Task: which of 11 crystals of space group R3 has a band gap of 3.1 eV, within 0.2 eV? We calculate the band gap with r2SCAN in the unnamed code, one candidate at a time. For each candidate, the formation energy is known from earlier work. Here are the values.

```
candidate   formation energy (eV/atom)
MgHfAl2O6                      -3.3217
Sc3InO6                        -3.3232
LiSn2BiO6                      -1.7010
HfTiInCuO6                     -2.5477
ZrHf3Mo2N6                     -1.1466
AlIn2N3                        -0.5391
TaWMoAs3                       -0.2549
LuAlIn2O6                      -2.6379
MgHf2ZnO6                      -3.1185
AlGaIn2S6                      -0.8458
Ti2MnFeO6                      -2.6595
```

Earlier results for crystals of space group R3 show a pattern. Those with a higher formation energy mostly have a smaller band gap. This guides our choice.

We start with LiSn2BiO6. Its band gap comes out as 2.6 eV. The value is below the target. So the next crystal should have a lower formation energy. HfTiInCuO6 has -2.5477 eV/atom, and it gives 1.3 eV. The rule of thumb fails for HfTiInCuO6. Its result moved away from the target. So the formation energy alone does not decide it. We go on. Since the value is too low, the search turns to a lower formation energy, choosing Sc3InO6 (-3.3232 eV/atom). It gives 4.6 eV. We draw a straight line through the last two results. It points to a formation energy of about -2.9707 eV/atom. The closest remaining crystal is MgHf2ZnO6 (-3.1185 eV/atom). Its result is 5.1 eV. With MgHf2ZnO6, we are further from the target than before. The rule of thumb is not exact, and the formation energy is not the whole story. We continue. Since the value is too high, a higher formation energy is needed. LuAlIn2O6 has -2.6379 eV/atom and gives 3.1 eV. The search ends here, after five runs. This is the crystal we looked for.